Which of 12 crystals of two elements has a minimum optical phonon frequency of 243.8 cm⁻¹, within 8.0 cm⁻¹? The minimum optical phonon frequency is calculated for one candidate at a time with PBE+D3 in VASP.

Earlier calculations give the following values of volume per atom for the candidates.

```
candidate	volume per atom (Å³)
Mg3Sb2 (P-3m1)	25.80
NaSb (P4/mmm)	25.14
Mg3P2 (P-3m1)	18.98
GeSn (Pmma)	29.83
MgF2 (fluorite)	10.19
NaBi (P4/mmm)	27.83
BeCl2 (Ibam)	23.00
InSe (R3m)	29.98
CdSe (wurtzite)	28.63
Li3P (P6_3/mmc)	13.88
Al2Cu (antifluorite)	15.58
SrF2 (fluorite)	16.54
```

Guiding the choice is a trend seen in earlier results for crystals of two elements: a larger volume per atom mostly goes with a lower minimum optical phonon frequency. Starting with Mg3P2, the calculation gives 158.5 cm⁻¹. The next candidate, MgF2, has a smaller volume per atom (10.19 Å³), as the last result was too low. It gives 244.4 cm⁻¹. The target of 243.8 cm⁻¹ is met within the tolerance by this crystal, and no further candidates are needed.